**Search for the share of Sb replaced by As that gives Al5InSb6 (Pm) the wanted lattice parameter b**

Here the question is at what share of Sb replaced by As the lattice parameter b of Al5InSb6 (Pm) comes to 4.058 Å within 0.020 Å, and it is answered by r2SCAN calculations run in VASP. Runs are restricted to 0, 16.7, 66.7, 83.3 and 100 %.

At 66.7 %, the initial value is 4.185 Å. One value that is too high does not indicate how the setting should change, so 83.3 % is tried next and gives 4.123 Å.

The last step went in the right direction but not far enough, so the next run is at 100 %, which gives 4.063 Å. With this value inside the tolerance, the search is complete.

The table below collects every run from the preceding text, in the order of execution.

```
share replaced (%),b (Å)
66.7,4.185
83.3,4.123
100,4.063
```